## Adjusting the band gap of GaInSb2 (R3m) by varying the pressure

Target: a band gap of 0.55 eV for GaInSb2 (R3m), within 0.04 eV, reached by adjusting the pressure. Method: B3LYP, in the unnamed plane-wave code. Before these calculations, the crystal structures had been relaxed with PBEsol. We can perform runs at 0, 1, 2 and 4 GPa, but at no other settings.

The first run, at 4 GPa, gives 0.71 eV.

The value obtained at the extreme setting used first is too high. This leaves only the settings on one side to be examined, beginning with 1 GPa, for which the calculation gives 0.46 eV.

A straight line through the last two runs reaches the target at about 2.1 GPa. The nearest available setting is 2 GPa, which gives 0.55 eV.

That is within the tolerance, and no further run is needed.